For Ga8GeSnO16 (P-1), the biaxial strain in the (010) plane is sought at which the mean nearest-neighbour distance equals 1.864 Å to within 0.001 Å. The runs use PBEsol in Quantum ESPRESSO. Calculations can be done at -3, -2, -1 and 0 % and at no other setting.

The first value, obtained at -2 %, is 1.857 Å. It is known that stretching a crystal usually moves its atoms apart. With the current value too low, the search continues at -1 %, which yields 1.864 Å. This agrees with 1.864 Å to within the tolerance, and the search is complete.